Finding the biaxial strain in the (001) plane that gives Cr2WMoN4 (Pmm2) the wanted volume per atom

We want to find the biaxial strain in the (001) plane at which Cr2WMoN4 (Pmm2) has a volume per atom of 8.85 Å³, within 0.02 Å³. The runs are done with PBEsol in VASP. Keep in mind that calculations are available only at -1.5, -0.75, 0, +0.75 and +1.5 %, so the answer has to be one of these settings.

Starting at 0 %, we find 9.06 Å³. So far the result is too high. Recall that stretching a crystal usually gives it more volume. Following that, we try -0.75 % next and obtain 8.96 Å³. Fitting a straight line to the last two results suggests -1.58 %. Rounding to the nearest available setting, we run -1.5 % and get 8.86 Å³. The result lies within the tolerance, and we are done.